The aim is to find which of 10 crystals that contain indium has a band gap of 2.787 eV, within 0.070 eV. The band gap is calculated with MS2 in VASP, one candidate at a time. Before these calculations, the structures had been relaxed with r2SCAN. Before the search, the mean atomic mass of all candidates is known. The values are given below.

| candidate | mean atomic mass (u) |
|---|---|
| InSb (Cmcm) | 118 |
| AlGa2In2P5 (I-4m2) | 55 |
| AlIn2AsN2 (Cm) | 60 |
| GaIn2As3 (P3m1) | 87 |
| In4AsP3 (P-43m) | 78 |
| AlIn7As8 (Pmm2) | 89 |
| AlGaIn6Sb6P2 (Imm2) | 99 |
| In2BAsP2 (I-4m2) | 63 |
| GaIn3Sb3P (Amm2) | 101 |
| InAsO4 (P3_121) | 42 |

For crystals that contain indium, earlier results show a general trend: where the mean atomic mass is higher, the band gap is mostly smaller. This trend guides the choice. The first calculation is made for InSb and yields 0.000 eV. This is too low, so the next candidate should have a lower mean atomic mass: AlGa2In2P5, with 55 u. It gives 1.822 eV. The result lies below the target, so the search turns to InAsO4, whose mean atomic mass of 42 u is lower. Its calculated value is 2.796 eV. Since this result is within the tolerance of the target value, the search among the candidates is complete.